Using PBEsol in VASP, we searched for the biaxial strain in the (100) plane at which Sr2TiSnO6 (I4/m) has a mean nearest-neighbour distance of 2.0863 Å, within 0.0009 Å. Only -1.5, -1, -0.5 and 0 % are available as settings for the runs.

Starting at 0 %, we obtain 2.0918 Å. It is known that stretching a crystal usually moves its atoms apart. The result so far was too high, so the next setting was -1 %. This gave 2.0799 Å. The linear estimate is -0.46 %. The nearest setting we can use is -0.5 %. It gives 2.0862 Å. This is within the tolerance, and the search ends.